# Matching a required effective hole mass across crystals of space group R3m

The aim was to find, among 12 crystals of space group R3m, a crystal whose effective hole mass equals 0.52 mₑ to within 0.04 mₑ. Each candidate was calculated in turn using GLLB-SC in GPAW 26.7.0. Prior to these calculations, all structures were relaxed with r2SCAN.

For reference, the previously calculated band gap of each candidate is given in the table.

| candidate | band gap (eV) |
|---|---|
| ZnHgS2 | 1.235 |
| CdHgS2 | 0.907 |
| GeTe | 0.878 |
| Tl3BiSe3 | 1.982 |
| Cd5Se4S | 1.440 |
| Sn4Se3S5 | 1.483 |
| KBrO3 | 5.772 |
| B2SbP | 0.648 |
| BeHgS2 | 1.845 |
| NaCNO | 8.243 |
| TlGeI3 | 1.568 |
| SrSbH | 1.149 |

The selection relied on a trend seen in earlier results for crystals of space group R3m, in which a larger band gap usually accompanies a larger effective hole mass.

The search started with ZnHgS2, yielding 0.29 mₑ.

The result lies below the target. The next candidate, Tl3BiSe3, has a larger band gap (1.982 eV) and gave 0.49 mₑ.

This crystal thus satisfies the target of 0.52 mₑ and concludes the search.